This search sought the strain along [1-100] under uniaxial stress giving SiGe3O8 (R-3) a band gap of 1.666 eV, within 0.002 eV. All runs used PBE+D3(BJ) with VASP 6.6.1. Structure relaxation had been done earlier with PBEsol. Runs were possible only at -1.6, -0.8, 0, +0.8 and +1.6 %.

Run 1 was made at +0.8 % and gave 1.593 eV.

One run below the target left the direction open, so the next was made at +1.6 %. It gave 1.522 eV.

From a straight line through the last two points, the target lay at about −0.02 %. A run at the nearest available setting, 0 %, returned 1.662 eV.

The direction was right, the step too small. The next run, at −0.8 %, gave 1.667 eV.

The result fell inside the tolerance, so no further runs were made. The search took four runs.